For AlGaIn8As10 (Cm), the strain along [010] under uniaxial stress is sought at which the uniaxial stress comes to -1.48 GPa within 0.10 GPa. The runs use PET-OMAD-S in UPET 0.3.1. Calculations are available only at the following settings: -2, -1, +1 and +2 %.

The run at -1 % comes first and gives -0.71 GPa. The result is too high, and because more stretching needs more tensile stress, the next setting is -2 %. It yields -1.46 GPa. The result meets the target of -1.48 GPa within the tolerance, so no further run is needed. The search took two runs.